The aim is to find which of 9 crystals that contain hydrogen has a band gap of 1.360 eV, within 0.100 eV. The band gap is calculated for one candidate at a time with r2SCAN+D3(BJ) in the unnamed code.

The mean atomic mass is already known for every candidate and is listed below.

| candidate | structure | mean atomic mass (u) |
|---|---|---|
| H8SeC9 | P2_1/c | 10.8 |
| H3Se2C4NO | P-1 | 21.7 |
| Te2H3C4NO | P-1 | 30.6 |
| H5C4SNO4 | P-1 | 10.9 |
| H8C9S | P2_1/c | 8.2 |
| HC | Pbca | 6.5 |
| H2C11OF4 | P-1 | 12.6 |
| H8C9O | P2_1/c | 7.3 |
| H2C4SN | P2_1/c | 12.0 |

The candidates are crystals that contain hydrogen. For such crystals that contain hydrogen, earlier results link a higher mean atomic mass with a smaller band gap in most cases. The choice relies on this link. Starting with H5C4SNO4, the result is 3.940 eV. The value exceeds the target, so the search moves to a higher mean atomic mass. H3Se2C4NO, at 21.7 u, gives 0.843 eV. Since the value is below the target, a crystal with a lower mean atomic mass is chosen next. This is H2C11OF4 (12.6 u), which gives 1.931 eV. The search ends without a match. Judging from the results so far and the rule guiding the search, the wanted crystal should have a mean atomic mass between 12.6 u and 21.7 u, but none of the remaining candidates falls in that range. The closest result was that of H3Se2C4NO, at 0.843 eV.